Finding the right biaxial strain in the (001) plane for a target mean nearest-neighbour distance of CaMgAl8Co2 (Cmmm)

Using PET-OMat-S in UPET, we search for the biaxial strain in the (001) plane that gives CaMgAl8Co2 (Cmmm) a mean nearest-neighbour distance of 2.5250 Å, within a tolerance of 0.0010 Å. In this set of calculations, runs are possible at -1, 0, +1 and +2 % and nowhere in between.

We start at +1 % and get 2.5324 Å. We are too high at the moment. Recall that stretching a crystal usually moves its atoms apart. Following that, we try −1 % next, which gives 2.5175 Å. A linear estimate from the last two points puts the target near 0.0 %, so we run at 0 %, the closest setting, and get 2.5256 Å. That meets the target, so we stop after three runs.